**CdZnS2 (P3m1): adjusting the biaxial strain in the (10-10) plane to obtain a set mean nearest-neighbour distance**

I wanted to know at which biaxial strain in the (10-10) plane the mean nearest-neighbour distance of CdZnS2 (P3m1) would come to 2.402 Å, within 0.002 Å. This was worked out with Stillinger-Weber calculations in LAMMPS 22 Jul 2025. Because runs were possible at -2.4, -1.2, 0, +1.2 and +2.4 % only, the search was restricted to this set of settings.

The search began at +2.4 %, with a result of 2.413 Å.

At this point the value was too high. From physics, stretching a crystal usually moves its atoms apart. Following this, 0 % was run next and gave 2.395 Å.

From a straight line through the two most recent runs, the target lay at about +0.9 %. The next run was made at +1.2 %, the nearest available setting, and gave 2.403 Å.

This result was close enough to the target of 2.402 Å, and the search was stopped after three runs.